Search over shear strain between [110] and [001] for a target mean nearest-neighbour distance in Mg2FeH6 (Fm-3m)

The task for Mg2FeH6 (Fm-3m) is to find the shear strain between [110] and [001] that brings its mean nearest-neighbour distance to 1.713 Å, within 0.001 Å, using MACE-MPA-0 calculations in MACE 0.3.16. Only 0, +2.25, +4.5 and +6.75 % are available as settings for the runs.

The search starts at 0 %, which gives 1.718 Å.

With the starting run at the edge of the range and its value too high, all remaining candidates lie on one side. Result for +2.25 %: 1.713 Å.

Close enough to 1.713 Å. Done after two runs.